A search among crystals of space group I4/mmm for a specified density

Among 12 crystals of space group I4/mmm, a crystal with a density of 5.2 g/cm³, within 0.3 g/cm³, is sought. The candidates are calculated individually with PET-MAD-S 1.6 in UPET 0.3.1. For all candidates, the mean atomic mass is available in advance, as follows.

| candidate | mean atomic mass (u) |
|---|---|
| Rb4SrMgZn2F12 | 40.6 |
| Hf2NbMo2C5 | 70.2 |
| BaRh2P2 | 81.0 |
| Ta2NbW5 | 171.8 |
| BaRh2Sb2 | 117.3 |
| Hf2Zn | 140.8 |
| Tl2BC2 | 88.7 |
| Y3AlN4 | 43.7 |
| Ba2ZnN2 | 73.6 |
| HfAl3 | 64.9 |
| LuCu2Si2 | 71.6 |
| BaRh2As2 | 98.6 |

Earlier results for crystals of space group I4/mmm show that those with a higher mean atomic mass mostly also have a higher density. This relation guides the choice of the next candidate.

1. The first candidate is Rb4SrMgZn2F12, with a density of 4.4 g/cm³.
2. Being too low, the last result points to a higher mean atomic mass. Y3AlN4, with 43.7 u, is calculated next and gives 5.3 g/cm³.

This candidate satisfies the target within the tolerance, which completes the search after two runs.